Among 12 films that contain rhodium, we look for a maximum atomic spin moment of 0.938 μB, within 0.100 μB. One candidate at a time, PBE calculations in SIESTA 5.4.2 give the maximum atomic spin moment.

We start from the density of states near the Fermi level of each candidate, which earlier calculations provide. These values appear in the table below.

```
candidate	crystal structure	film	DOS within 0.2 eV of the Fermi level (states/eV per atom)
FeRh(110)	–	11 Å, Fe at the surface	0.8
Zr2Fe3Rh5(110)	–	11 Å, Zr at the surface	1.0
In2Fe3Rh5(110)	–	11 Å, In at the surface	0.6
CoRh(11-20)	R-3m	4.0 Å	1.7
PtRh(111)	–	9 Å, Rh at the surface	1.9
Co2Rh(0001)	–	12 Å, Rh at the surface	1.1
CuRh2(101)	I4/mcm	5.5 Å	1.8
Mg2Fe3Rh5(110)	–	11 Å, Mg at the surface	0.6
Fe2CoRh(001)	Cmcm	8.3 Å	0.7
Al2CoRh(110)	P4/mmm	8.3 Å	0.6
Ni2Rh3(100)	C2/m	3.8 Å	1.9
Co4Rh(10-10)	–	11 Å, Rh at the surface	1.0
```

Among films that contain rhodium, a higher density of states near the Fermi level mostly goes with a smaller maximum atomic spin moment, according to earlier results. This guides which candidate we try. For CoRh(11-20), the first candidate, we get 2.102 μB. The result is too high. Next comes Ni2Rh3(100), whose density of states near the Fermi level is higher at 1.9 states/eV per atom, and it yields 0.881 μB. That makes this crystal the one we want, and we stop here.